The task is to find the share of Cd replaced by Zn that brings the density of Cd2BrCl3 (P3m1) to 4.435 g/cm³ within 0.020 g/cm³. To this end, calculations were performed with PET-MAD-S 1.6+D3(BJ) in UPET. Runs are possible at 0, 25, 50, 75 and 100 % and at no other settings.

The initial run was made at 100 % and produced 4.008 g/cm³.

The starting setting was the most extreme one available. Its value fell short of the target. Settings on the far side do not exist, so the search moved the other way. With 50 %, the value is 4.245 g/cm³.

A linear estimate from the last two results places the target at about 10 %. The run was made at 0 %, the closest setting available, and yielded 4.436 g/cm³.

This value agrees with the target of 4.435 g/cm³ within the tolerance, and the search ends here.